We search for the pressure that brings the lattice parameter a of TaNbO4 (Pmn2_1) to 2.8641 Å ± 0.0040 Å. All runs use PBEsol in VASP. Only the settings 0, 5, 10 and 20 GPa can be used.

First run: 0 GPa, giving 2.8857 Å. So far the value is too high. We know that pressure usually shortens the lattice parameters. The search therefore moves to 5 GPa and obtains 2.8653 Å. That is close enough to 2.8641 Å. No further runs are needed.